Question: at which biaxial strain in the (001) plane does SiGeO4 (Cmmm) reach a maximum zone-centre phonon frequency without LO shift of 852.65 cm⁻¹, to within 3.00 cm⁻¹? The answer comes from PBEsol calculations run in VASP. We only have calculations at 0, +1, +2 and +3 %, so those are the settings to choose from.

At +2 %, the first result is 834.72 cm⁻¹. Too low so far. To see which way the value moves, we add a run at +1 %, which gives 852.34 cm⁻¹. This lands within the tolerance around the target of 852.65 cm⁻¹, so no further runs are needed.